Below, the share of S replaced by Se is varied for PtTeS (P-3m1) until its density lies within 0.020 g/cm³ of 10.209 g/cm³. The calculations were done in the unnamed code with PBE+D3(BJ). Results can be looked up for the settings 0, 16.7, 50, 83.3 and 100 %, but not for any intermediate setting.

The first run, at 16.7 %, gives 9.815 g/cm³. Too low. Since one point says nothing about the direction, we make a second run at 0 %, which gives 9.753 g/cm³.

The value moved in the wrong direction. A run on the other side, at 50 %, gives 9.987 g/cm³. Drawing a straight line through the last two results, we expect the target at about 97 %. The run at 100 %, the nearest setting we can use, gives 10.210 g/cm³. Since this is within the tolerance, the search is complete.